**Which biaxial strain in the (001) plane gives AlInB2Sb4 (Cm) the wanted density**

The aim is to find the biaxial strain in the (001) plane at which AlInB2Sb4 (Cm) has a density of 5.654 g/cm³, to within 0.009 g/cm³. Calculations use PET-OMAD-S in UPET 0.3.1. Runs are possible only at -3, -2, -1 and 0 %, so the answer is limited to these settings.

The search begins at 0 %, which gives 5.589 g/cm³. Setting -2 % is tried next and gives 5.708 g/cm³. The choice follows from the last result being too low, since stretching a crystal usually lowers its density. A linear estimate from the last two runs puts the target near -1.1 %. We run at -1 %, the closest available setting, and obtain 5.649 g/cm³. This is within the tolerance, so the search stops here.